Which of these 10 films with (100) faces has an ionisation energy of 7.1 eV, within 0.1 eV? We calculate the ionisation energy one candidate at a time with LDA in Quantum ESPRESSO. Earlier calculations provide the mean nearest-neighbour distance for every candidate, listed in the following table.

```
candidate       crystal structure                    film  mean nearest-neighbour distance (Å)
ZrTiO4(100)                 I-4m2                   7.7 Å                                1.894
Hf3Sn2O10(100)                  –  9 Å, Sn at the surface                                2.068
Cd2SeS(100)                Pmn2_1                   6.3 Å                                2.478
BaZrGe2(100)               Pmn2_1                   3.9 Å                                2.711
Al2O3(100)                   C2/m                  17.0 Å                                1.778
HfTiO4(100)               P-42_1m                   4.7 Å                                1.838
P3N5(100)                    Imm2                   5.2 Å                                1.568
Sc2SeS2(100)                I-4m2                   5.7 Å                                2.411
SrTiO3(100)                I4/mcm                   8.2 Å                                1.974
TaAs(100)                  I4_1md                   3.4 Å                                2.496
```

Earlier results for films with (100) faces show that those with a larger mean nearest-neighbour distance mostly have a lower ionisation energy. We use this to choose the next candidate.

We start with HfTiO4(100): 8.1 eV.

Too high. We move to a larger mean nearest-neighbour distance and take Hf3Sn2O10(100), with 2.068 Å, which gives 5.7 eV.

That is too low, so the next pick has a smaller mean nearest-neighbour distance: ZrTiO4(100), at 1.894 Å. It gives 7.1 eV.

The search stops with this crystal, since it is the one we were looking for.